A crystal with an effective electron mass of 0.20 mₑ, within 0.02 mₑ, is sought among 10 crystals that contain magnesium. One candidate at a time is calculated with PBE in GPAW.

The table below gives the minimum direct gap of each candidate. All values come from earlier calculations.

\begin{tabular}{lrr}
\hline
candidate & structure & minimum direct gap (eV) \\
\hline
Mg3HgF8 & C2/m & 3.494 \\
MgZn2Te3 & Imm2 & 1.454 \\
MgF2 & rutile & 6.838 \\
MgPbSe2 & R3m & 1.660 \\
MgSiO3 & R-3 & 5.963 \\
MgZn3O4 & Cm & 1.273 \\
Mg3CdO4 & Pm-3m & 2.936 \\
Mg6ZnCdSe8 & C2/m & 0.630 \\
Mg2Hg3Te4S & Cm & 0.304 \\
Mg3ZnF8 & Pmmm & 5.377 \\
\hline
\end{tabular}

The choice of candidates is guided by earlier results for crystals that contain magnesium. In these, the effective electron mass is mostly larger when the minimum direct gap is larger.

Starting with MgSiO3, the result is 0.38 mₑ. Since the value is too high, Mg3HgF8 is taken next for its smaller minimum direct gap of 3.494 eV. The result is 0.67 mₑ. The rule of thumb fails for Mg3HgF8, whose result moved away from the target. The minimum direct gap does not account for everything. Since the value is too high, Mg2Hg3Te4S is taken next for its smaller minimum direct gap of 0.304 eV. The result is 0.05 mₑ. The last two results, joined by a straight line, point to a minimum direct gap of about 1.076 eV. MgZn3O4 is nearest among those left (1.273 eV) and gives 0.20 mₑ. This crystal meets the target within the tolerance. The search is complete.